### Which shear strain between [001] and [100] gives Sr2TaBiO6 (Amm2) the wanted band gap

The question is at which shear strain between [001] and [100] the band gap of Sr2TaBiO6 (Amm2) reaches 1.096 eV, within 0.005 eV. I answered it with PBEsol calculations in GPAW 26.7.0. Runs are restricted to the following settings: 0, +1.5, +3 and +4.5 %.

I started at 0 %, which gives 1.052 eV. The opening run was at the limit of the settings and gave too low a value. All other settings are therefore on the same side, and +1.5 % came next. It returned 1.061 eV. The change was in the right direction but fell short, so I continued to +4.5 %, which gives 1.161 eV. From the last two runs, a linear estimate lands at about +2.6 %. At +3 %, the closest setting available, the result is 1.099 eV. That is within the tolerance, so the search stops here.